Find which of 11 crystals that contain copper has a mean nearest-neighbour distance within 0.0300 Å of 2.5379 Å. Each candidate is calculated in turn, using PET-OMat-S in UPET 0.3.1. Each candidate's mean atomic mass is already available and is listed here.

| candidate | structure | mean atomic mass (u) |
|---|---|---|
| Nb2AlCu | Pmmm | 69.1 |
| Ni2Cu3Ag | Pm | 69.3 |
| Cu2AuAsSe3S | Cm | 83.5 |
| Mg14FeCuO16 | P4/mmm | 22.4 |
| Sc2V2CuPt | P4/mmm | 75.1 |
| AlCu2 | P4/nmm | 51.4 |
| Ti3Cu2Mo | P-3m1 | 61.1 |
| LaCuO2 | R-3m | 58.6 |
| Al4Ni3Cu2Ir | P3m1 | 60.3 |
| Ga2CuAuO4 | P-6m2 | 58.0 |
| Cu5Sn | R32 | 72.7 |

We are guided by earlier results for crystals that contain copper: where the mean atomic mass is higher, the mean nearest-neighbour distance is mostly larger as well.

1. Candidate 1 is LaCuO2, with a mean nearest-neighbour distance of 1.9745 Å.
2. Too low, so Sc2V2CuPt is tried next, with its higher mean atomic mass of 75.1 u. Result: 2.7443 Å.
3. A straight line through the last two results puts the target at a mean atomic mass of about 70.7 u. Of those left, Ni2Cu3Ag is nearest (69.3 u) and gives 2.5176 Å.

The result agrees with the target of 2.5379 Å within the tolerance, so this is the crystal sought.